Finding the biaxial strain in the (001) plane that gives BAs (zinc blende) a chosen volume per atom

The biaxial strain in the (001) plane is adjusted until the volume per atom of BAs (zinc blende) lies within 0.06 Å³ of 14.59 Å³. Each run uses PBE as implemented in GPAW. Runs could be carried out at -3, -1.5, 0, +1.5 and +3 % and at no other setting.

At -3 %, the result is 13.31 Å³.

The value obtained so far was too low. It is known that stretching a crystal usually gives it more volume. The next run therefore used -1.5 %, on the side this points to. It gave 13.62 Å³.

A linear estimate from the last two results points to about +3.2 %. The run at +3 %, the closest available setting, gives 14.57 Å³.

With this result, the target of 14.59 Å³ is met within the tolerance. The search is complete.